### Adjustment of the volume per atom of Ag5Br4F (I4/mmm) by variation of pressure

The aim is to find the pressure at which the volume per atom of Ag5Br4F (I4/mmm) reaches 21.427 Å³, within 0.100 Å³. This is determined by calculations with PBEsol in VASP. Only the settings 0, 1.5, 3 and 6 GPa can be used for the runs.

The search was started at 0 GPa, where a value of 22.551 Å³ was obtained. It is known that pressure lowers the volume per atom. Because the current value is too high, 1.5 GPa was chosen next, and it yielded 21.917 Å³. From a straight line through the last two points, the target is expected at approximately 2.7 GPa, so the nearest available setting, 3 GPa, was used next, giving 21.385 Å³. The target of 21.427 Å³ is thereby met within the tolerance, and the search was stopped.